The task in this exercise is to find the pressure that brings the band gap of PbO (Pbcm) to 1.947 eV, to within 0.009 eV, using v2-sregTM as implemented in VASP 6.6.1. Before these calculations, all structures were relaxed with a different method, r2SCAN+rVV10. Calculations are available only at the following settings: 0, 1, 2, 3 and 4 GPa.

A first calculation at 3 GPa returns 1.982 eV.

Because the result is too high and one run gives no direction, we add a run at 4 GPa, which yields 1.952 eV.

Since this result is within the tolerance of the target, no further run is needed.